Problem: find the strain along [001] under uniaxial stress for which the density of W3MoTe8 (Imm2) is 8.738 g/cm³, within 0.006 g/cm³. Method: calculations with rev-vdW-DF2, carried out in CP2K 2026.2. The available settings are -2.25, -1.5, -0.75 and 0 %, and no other values can be run.

The first run, at 0 %, gives 8.698 g/cm³. It is known that stretching a crystal usually lowers its density. Since the value so far is too low, this points the search toward -1.5 %, and that setting gives 8.774 g/cm³. The linear estimate from the last two runs is about -0.79 %. The closest setting we can use is -0.75 %, and there the result is 8.736 g/cm³. This is within the tolerance of the target, so the search ends here.